The question is at which biaxial strain in the (001) plane the mean nearest-neighbour distance of La2Ga3Ir2Sb3 (Cm) reaches 2.6554 Å, within 0.0010 Å. Calculations with PET-MAD-S 1.6 in UPET answer it. Runs are available only at -1, 0, +1 and +2 %.

Starting at -1 %, the calculation gives 2.6381 Å.

So far the result is too low. Because stretching a crystal usually moves its atoms apart, the search moved to 0 %. That run gave 2.6460 Å.

The last two runs, joined by a straight line, point to about +1.2 %. The next run is at +1 %, the nearest setting. It gives 2.6547 Å.

The target of 2.6554 Å is reached within the tolerance. The search ends here after three runs.